For SrO (rock salt), the question is which biaxial strain in the (001) plane gives an isotopically pure lattice thermal conductivity at 300 K of 10.9 W/(m K) within 0.1 W/(m K). Each run is a PET-OMat-S calculation in UPET 0.3.1. Calculations are available only at -3, -2, -1 and 0 %.

The search begins at -2 % with a result of 11.3 W/(m K). This is too high, and one run does not show which way to go, so a second run is made at 0 %. It gives 9.8 W/(m K). A straight line through the last two runs reaches the target at about -1.5 %. The nearest available setting, -1 %, gives 10.9 W/(m K). The result meets the target of 10.9 W/(m K) within the tolerance. The search is complete.

Below is a list of all runs, in the order in which they were made.

| strain (%) | lattice thermal conductivity at 300 K, single isotopes (W/(m K)) |
|---|---|
| -2 | 11.3 |
| 0 | 9.8 |
| -1 | 10.9 |